Biaxial strain in the (001) plane needed for a target magnetocrystalline anisotropy energy in MnInPd2 (Heusler)

Search over biaxial strain in the (001) plane for MnInPd2 (Heusler). Goal: magnetocrystalline anisotropy energy = 0.06 meV/atom within 0.01 meV/atom. Runs: PBEsol, VASP 6.6.1. Runs are available only at 0, +1, +2 and +3 %.

At 0 %: 0.00 meV/atom.
Result of the first run is below the target. That run already sat at the limit of the range, so the search can only move one way. +2 % gives 0.03 meV/atom.
Right direction, not far enough. Next at +3 %: 0.06 meV/atom.
That meets the tolerance. No further runs needed.